This part of the work searches over pressure for CoNi7Si4 (P-3m1) until its change in volume per atom matches -7.87 % to within 0.30 %, using PBE calculations in VASP 6.6.1. Runs are only possible at 5, 10, 15 and 20 GPa.

At 5 GPa, the starting point, the result is -2.30 %.

A value that is too high from the very end of the range narrows things down to one side. Our next run therefore used 15 GPa, and it returned -6.14 %.

The linear estimate from the two most recent runs is about 19.5 GPa, so we went to the nearest available setting, 20 GPa. That gives -7.78 %.

That result falls inside the tolerance, which completes the search.